# GaInAsP (P-4m2): biaxial strain in the (001) plane required for a given maximum zone-centre phonon frequency without LO shift

Task: find the biaxial strain in the (001) plane at which the maximum zone-centre phonon frequency without LO shift of GaInAsP (P-4m2) reaches 339.95 cm⁻¹, within 0.70 cm⁻¹. Calculations use LDA in CP2K. The search is confined to -0.75, 0, +0.75 and +1.5 %, since runs are possible at these settings only.

At +0.75 %, the first calculation yields 344.41 cm⁻¹.

The result lies above the target. A second run at -0.75 % is made to find the direction and yields 353.52 cm⁻¹.

A straight line through the two latest points meets the target near +1.48 %, so +1.5 % is chosen. Result: 339.85 cm⁻¹.

This agrees with the target within tolerance, which ends the search.